This section locates, by PBEsol calculations in CP2K, the pressure for which the lattice parameter c of BaNbAl2O6 (I-42m) equals 7.6465 Å within 0.0009 Å. Calculations are available only at 0, 2, 4 and 6 GPa.

The first run, at 0 GPa, gives 7.6481 Å. It is known that pressure usually shortens the lattice parameters. As the result was too high, the search moved to 4 GPa and obtained 7.6379 Å.

Since the results at 0 GPa and 4 GPa bracket the target, we run at 2 GPa, between the two, and obtain 7.6438 Å. The search ends unsuccessfully: 0 GPa and 2 GPa are neighbours whose results enclose 7.6465 Å, yet both miss the tolerance. Interpolating linearly gives about 0.7 GPa. Of the two, 0 GPa is closer, at 7.6481 Å.